Picking one of the crystals of space group R3m that contain arsenic by its volume per atom

We search 10 crystals of space group R3m that contain arsenic for one with a volume per atom of 33.70 Å³, give or take 0.30 Å³, running PET-OMat-S+D3(BJ) in UPET for one candidate at a time.

We already have the mean atomic mass of each candidate, listed here:

<table>
<tr><th>candidate</th><th>mean atomic mass (u)</th></tr>
<tr><td>Cd2AsCl</td><td>83.8</td></tr>
<tr><td>Cd2AsBr</td><td>94.9</td></tr>
<tr><td>In4AsP3</td><td>78.4</td></tr>
<tr><td>SbAsTeSe2</td><td>96.4</td></tr>
<tr><td>Mg2AsI</td><td>62.6</td></tr>
<tr><td>Al2AsP</td><td>40.0</td></tr>
<tr><td>GaAlAs2</td><td>61.6</td></tr>
<tr><td>GePbAs2</td><td>107.4</td></tr>
<tr><td>SnPbAs2</td><td>118.9</td></tr>
<tr><td>AlInBiAs</td><td>106.4</td></tr>
</table>

The choice follows a trend from earlier results: in crystals of space group R3m that contain arsenic, the mean atomic mass and volume per atom mostly rise together, so a higher mean atomic mass points to a larger volume per atom.

Starting candidate Cd2AsCl. Result: 29.30 Å³.

Below target, so a higher mean atomic mass is next: GePbAs2 (107.4 u) gives 30.15 Å³.

We need a higher value and turn to SnPbAs2, with a higher mean atomic mass of 118.9 u. It returns 33.82 Å³.

The result meets the target of 33.70 Å³, so this crystal is the answer.